**Screening crystals of space group Pm that contain silicon by bulk modulus**

The question is which of 10 crystals of space group Pm that contain silicon has a bulk modulus of 205 GPa, within 3 GPa. I calculated the bulk modulus one candidate at a time with SevenNet-l3i5 in SevenNet.

From earlier calculations I already had the formation energy of each candidate:

```
candidate    formation energy (eV/atom)
Ni3PtSi2Ge2                     -0.4657
NiPd3Ir2Si3                     -0.6239
PdPtSiGe                        -0.5595
Co3PdSi3Ge                      -0.4552
Ni3PdSi3Ge                      -0.4564
Cd3Ni4Si3                       -0.2769
Pd3IrSi4                        -0.5816
Ni3PtSi2Pb2                     -0.2915
Co3Ni5Si8                       -0.5296
Ni3PtSi2Sn2                     -0.4257
```

I chose the next candidate using a trend from earlier results: for crystals of space group Pm that contain silicon, a higher formation energy mostly means a lower bulk modulus.

I began with Ni3PdSi3Ge. Its bulk modulus comes out at 155 GPa. To bring the value up, NiPd3Ir2Si3 is chosen for its lower formation energy (-0.6239 eV/atom). Result: 204 GPa. So this is the crystal I was looking for.